### Finding the pressure that gives GeSnTeS (P4/mmm) a target density

For GeSnTeS (P4/mmm), the pressure is varied until the density comes to 5.721 g/cm³ within 0.030 g/cm³. Runs use MACE 0.3.16 with MACE-MPA-0. Only the settings 0, 2, 4 and 6 GPa are available for runs.

The search starts at 4 GPa with a result of 5.875 g/cm³. It is known that pressure raises the density. As the value so far is too high, 2 GPa is chosen next and yields 5.701 g/cm³. That is close enough to 5.721 g/cm³, and no further runs are made. By interpolation, the setting for exactly 5.721 g/cm³ is about 2.23 GPa.